Let me now determine at which pressure the band gap of Mg2SiO4 (spinel) equals 5.19 eV to within 0.03 eV. I calculate it with revTPSS, running VASP. My calculations are limited to the following settings: 0, 2.5, 5 and 7.5 GPa.

To start, I take 0 GPa and get 4.99 eV. My first run used a setting at one end of the range, and the value came out too low. That leaves settings on one side only, so I try 2.5 GPa next, which gives 5.12 eV.

If the value changed linearly, the target would be reached at about 3.8 GPa. The closest available setting is 5 GPa. It gives 5.25 eV. I end the search without a match. Settings 2.5 GPa and 5 GPa bracket 5.19 eV, yet both miss it by more than the tolerance. I report 5 GPa, the closer one, with 5.25 eV, and note that linear interpolation puts the target near 3.8 GPa.